### The ionisation energy across films with (11-20) faces that contain sulfur and how to hit a target

To find which of 15 films with (11-20) faces that contain sulfur has an ionisation energy of 4.481 eV within 0.070 eV, we run PBE calculations in SIESTA 5.4.2, one candidate at a time. Before these calculations, all structures were relaxed with PBEsol. The table below summarizes what earlier calculations give for the band gap of each candidate.

| candidate | crystal structure | film | band gap (eV) |
|---|---|---|---|
| Pb2SeS(11-20) | R-3m | 4.2 Å | 1.68 |
| MgCd3Te2S2(11-20) | R3m | 4.3 Å | 2.53 |
| NaS(11-20) | P6_3/mmc | 8.9 Å | 1.46 |
| Zn3CdHgS5(11-20) | R3m | 3.9 Å | 2.71 |
| Cd5TeSeS3(11-20) | R3m | 4.2 Å | 2.35 |
| ZnS(11-20) | P6_3mc | 7.6 Å | 3.12 |
| Zn3Hg2SeS4(11-20) | R3m | 4.0 Å | 2.50 |
| GaInS3(11-20) | R3c | 9.5 Å | 1.06 |
| Be3HgSe2S2(11-20) | R3m | 5.5 Å | 1.44 |
| CrAgS2(11-20) | R3m | 6.9 Å | 0.15 |
| Mg2Zn2CdS5(11-20) | R3m | 3.9 Å | 2.82 |
| Cd4As2S(11-20) | P3m1 | 4.4 Å | 2.00 |
| Zn2TeS(11-20) | R3m | 8.1 Å | 2.20 |
| Pb5SeS4(11-20) | R-3m | 8.4 Å | 1.24 |
| LuCuS2(11-20) | P3m1 | 5.7 Å | 1.25 |

Earlier work on films with (11-20) faces that contain sulfur suggests a helpful rule for them: where the band gap is larger, the ionisation energy is mostly higher as well. This guides the choice.

1. We begin with Zn2TeS(11-20), whose ionisation energy comes out as 5.469 eV.
2. Since the result is above the target, the next candidate should have a smaller band gap. We pick Pb5SeS4(11-20) (1.24 eV), which gives 4.492 eV.

This crystal fits the target of 4.481 eV, which ends the search.